Which strain along [010] under uniaxial stress puts the density of La3Sc (Imm2) where we want it

To find the strain along [010] under uniaxial stress that brings the density of La3Sc (Imm2) to 5.611 g/cm³ (within 0.007 g/cm³), I ran a series of MACE-MPA-0 calculations with MACE 0.3.16. The choice is limited to -2.4, -1.2, 0, +1.2 and +2.4 %, so any answer has to be one of those.

At 0 % the result is 5.674 g/cm³. At this point the result is too high. The physics helps here: stretching a crystal usually lowers its density. So +1.2 % is the sensible next step, and it returns 5.642 g/cm³. A straight line through the last two runs reaches the target at about +2.4 %. The nearest available setting is +2.4 %, which gives 5.610 g/cm³. The result is within the tolerance around the target, which ends the search after three runs.